### Screening crystals of space group P3m1 for a target density

Goal: find a crystal among 11 crystals of space group P3m1 with a density of 4.44 g/cm³ ± 0.10 g/cm³. Each candidate gets its own rVV10 run in the unnamed plane-wave code. The mean atomic mass is already known for each candidate:

| candidate | mean atomic mass (u) |
|---|---|
| ScGe2SbS5 | 52.5 |
| Zr3TiSe3S5 | 59.9 |
| Si3GeSnC3 | 39.0 |
| Sn4SeS7 | 64.9 |
| GeBi2Sb2Se7 | 107.2 |
| InGe2SbSe5 | 86.3 |
| GeSnPb3C3 | 106.1 |
| W2Sn2TeSe3S4 | 91.5 |
| Sc2Ge2SeS4 | 49.2 |
| VMoTe3S | 93.6 |
| ScInGe2S5 | 51.7 |

The choice leans on earlier results for crystals of space group P3m1, where a higher mean atomic mass has mostly meant a higher density.

Starting with InGe2SbSe5, the calculated density is 5.58 g/cm³.

The result is above the target, so the next candidate should have a lower mean atomic mass. Sn4SeS7 has 64.9 u and comes out at 4.48 g/cm³.

So this crystal is the one, and no further candidates need checking.